# Search among crystals that contain germanium for a given minimum direct gap

The task is to find, among 14 crystals that contain germanium, one with a minimum direct gap of 0.78 eV within 0.10 eV. Candidates are calculated one by one with PBE in CP2K. The formation energy of each candidate is known from earlier calculations and is listed below.

```
candidate    structure  formation energy (eV/atom)
Hf2SiGeO8           C2                      -2.747
Ge5Te4S             Cm                      -0.131
WGeO4             P2/c                      -1.816
Ga4GeO8           C2/m                      -1.731
KGe2BiP4           I-4                       0.060
GePb4Te2Se3         Cm                      -0.414
Si7Ge3             R3m                       0.024
Zn2WGeO6            R3                      -1.595
Ge2Sb2S5            Cm                      -0.200
SiGeO4            Pnc2                      -1.960
Ca2HfGeO6       P4/mmm                      -2.698
Ge3PbTe2SeS         Pm                      -0.266
HfGeO4           I-4m2                      -2.466
Si2GeSnO8          R3m                      -1.890
```

Among crystals that contain germanium, a higher formation energy has mostly gone with a smaller minimum direct gap in earlier results, and the search uses this as a guide.

The calculation for Hf2SiGeO8 comes first and yields 4.63 eV. To lower the result, a crystal with a higher formation energy is taken: KGe2BiP4 (0.060 eV/atom). Its result is 0.52 eV. The last two results, joined by a straight line, call for a formation energy near -0.118 eV/atom. Among those left, Ge5Te4S (-0.131 eV/atom) is closest. It gives 0.68 eV. This is the crystal that was looked for, and the search stops here.